### Determination of the pressure at which BN (R3m) attains a given minimum optical phonon frequency

The question to be answered is at which pressure the minimum optical phonon frequency of BN (R3m) reaches 741.4 cm⁻¹, within 1.0 cm⁻¹. It is answered by calculations with rev-vdW-DF2 in VASP 6.6.1. It is assumed that runs are possible at 0, 1.5, 3 and 4.5 GPa and at no other settings.

The search is begun at 4.5 GPa, where 717.2 cm⁻¹ is found.

The first run is made at an extreme setting and yields a value that is too low. The remaining settings all lie on one side of it, so 3 GPa is chosen next. The result is 724.6 cm⁻¹.

Drawing a straight line through the two most recent results places the target at about −0.4 GPa. The calculation is carried out at 0 GPa, the setting closest to this, giving 740.9 cm⁻¹.

This is within the tolerance, and the search is ended.